The aim is to find the biaxial strain in the (0001) plane at which the mean nearest-neighbour distance of ZnS (R3m) reaches 2.3238 Å, within 0.0007 Å. Calculations with LDA in SIESTA 5.4.2 are used to answer this. Calculations are available only at 0, +1.5, +3 and +4.5 %, so the question can be answered only for these settings.

The first run, at 0 %, gives 2.3087 Å. It is known that stretching a crystal usually moves its atoms apart. With the current value too low, the search therefore continues at +1.5 %, where the result is 2.3159 Å.

From a straight line through the latest two points, the target is expected at about +3.1 %. The next run therefore uses +3 %, the closest available setting, and yields 2.3203 Å. According to a linear estimate from the last two runs, the target lies at about +4.2 %. A run at the nearest available setting, +4.5 %, gives 2.3236 Å. That value is acceptable, and the search is complete.